Our target is an ionisation energy of 5.923 eV, within 0.040 eV, among 14 films that contain phosphorus. Candidates are calculated one at a time with r2SCAN in GPAW 26.7.0. All structures were taken from an earlier relaxation with PBEsol. The following table collects the band gap for each candidate, as obtained in earlier calculations.

| candidate | crystal structure | film | band gap (eV) |
|---|---|---|---|
| BP(10-10) | wurtzite | 5.5 Å | 1.126 |
| AlGaInP3(11-20) | P3m1 | 4.0 Å | 2.276 |
| BaLiGaP2(100) | I-4m2 | 7.9 Å | 0.150 |
| Ga3As2P(100) | Imm2 | 7.9 Å | 1.341 |
| AlGaPN(11-20) | P3m1 | 3.5 Å | 2.903 |
| Ga3AsP2(11-20) | P3m1 | 7.8 Å | 1.402 |
| AlP(110) | zinc blende | 11.6 Å | 1.562 |
| AlTlAsP(11-20) | P3m1 | 10.3 Å | 0.858 |
| In2SbP(11-20) | R3m | 8.8 Å | 1.241 |
| Ga2AsP(100) | Pmn2_1 | 5.9 Å | 0.537 |
| Al5As4P(100) | Imm2 | 6.0 Å | 0.511 |
| AlGa2As2P(010) | Imm2 | 17.8 Å | 1.189 |
| Al2GaAsP2(11-20) | P3m1 | 3.9 Å | 2.324 |
| Ga2InP3(010) | Imm2 | 11.8 Å | 1.147 |

We are guided by earlier results for films that contain phosphorus, in which a larger band gap mostly came with a higher ionisation energy.

The search starts with AlTlAsP(11-20), which gives 5.142 eV. Since the value is too low, the next candidate should have a larger band gap. We chose AlGaInP3(11-20), with 2.276 eV, and found 5.942 eV. The result falls within the tolerance, so this is the crystal the search was after.